For SnSeS (P3m1), we look for the biaxial strain in the (0001) plane at which the volume per atom comes to 24.8 Å³, within 0.1 Å³. Each run is a calculation with r2SCAN+D3(BJ) in VASP 6.6.1. Calculations are available only at the following settings: 0, +1, +2 and +3 %.

Our starting point is +3 %, which gives 25.3 Å³.
The value so far is too high. Since stretching a crystal usually gives it more volume, the next setting should lie on the side this indicates, so we try +2 %. It gives 25.1 Å³.
The direction was right, but the step was too small. A run further on, at +1 %, gives 24.9 Å³.
That is close enough to 24.8 Å³, and the search stops after three runs.